### Screening crystals with the rock-salt structure for a target Debye temperature

Which of 8 crystals with the rock-salt structure has a Debye temperature of 202 K, within 10 K? The Debye temperature is calculated for one candidate at a time, with PET-OMat-S in UPET.

We start from known values of the mean nearest-neighbour distance. Earlier calculations give them for all candidates, as listed below.

| candidate | mean nearest-neighbour distance (Å) |
|---|---|
| LiCl | 2.572 |
| CeS | 2.847 |
| ZnO | 2.170 |
| CaO | 2.420 |
| LaS | 2.939 |
| PbBi | 3.256 |
| YP | 2.836 |
| LuBi | 3.122 |

Earlier results for crystals with the rock-salt structure show a trend. Those with a larger mean nearest-neighbour distance mostly have a lower Debye temperature. We use this to guide the choice. We start with CaO, which gives 638 K. Too high. A crystal with a larger mean nearest-neighbour distance is next. PbBi has 3.256 Å and gives 121 K. A straight line through the last two points suggests a mean nearest-neighbour distance of about 3.125 Å. The candidate left that comes nearest is LuBi, with 3.122 Å. It gives 167 K. Joining the last two results by a straight line points to a mean nearest-neighbour distance near 3.020 Å. LaS is nearest among those left, with 2.939 Å, and gives 267 K. The screening stops here with no hit. By the guiding rule and the data so far, the mean nearest-neighbour distance of the wanted crystal should lie between 2.939 Å and 3.122 Å. Among the untried candidates, none has a mean nearest-neighbour distance in this window. The closest value came from LuBi: 167 K.